## Share of Sb replaced by P and the lattice parameter c of AlGaSbAs (P3m1)

This section asks one question. What share of Sb replaced by P gives AlGaSbAs (P3m1) a lattice parameter c of 6.700 Å, within 0.020 Å? Runs with PBEsol in VASP settle it. We can compute results at 0, 33.3, 66.7 and 100 %, and at no other setting.

We start at 100 %. The result is 6.462 Å. The search started from an extreme setting. That run gave a value that was too low. All remaining settings therefore lie on one side. The next choice was 33.3 %, which gave 6.713 Å. This meets the target of 6.700 Å within the tolerance. The search ends after two runs. Between the runs, the value should equal 6.700 Å at about 36.8 %.